Screening crystals of space group Imma that contain oxygen by volume per atom

One of 11 crystals of space group Imma that contain oxygen is to be found whose volume per atom is 15.943 Å³, to within 0.200 Å³. PBE calculations in Quantum ESPRESSO 7.5 treat one candidate at a time. For all candidates, the mean atomic mass is already available:

| candidate | mean atomic mass (u) |
|---|---|
| TiMnZnO4 | 33.17 |
| YAlO3 | 32.78 |
| Sn2BiSbO7 | 61.83 |
| PdPbO2 | 86.40 |
| Li2NiP2O7 | 20.54 |
| SrTiO3 | 36.70 |
| BaPbO3 | 78.51 |
| Li2PdP2O7 | 24.52 |
| Li2PtP2O7 | 31.91 |
| LaGaO3 | 51.33 |
| SrSnO3 | 50.87 |

For crystals of space group Imma that contain oxygen, a higher mean atomic mass has mostly gone with a larger volume per atom in earlier results, and the choice follows this.

First candidate: Li2NiP2O7, with 12.399 Å³.

The value falls short of the target, so the choice moves to a higher mean atomic mass. Sn2BiSbO7 (61.83 u) gives 13.918 Å³.

The result is below the target. A higher mean atomic mass is needed, so PdPbO2 (86.40 u) comes next and gives 15.815 Å³.

That is the crystal we were looking for, found after three runs.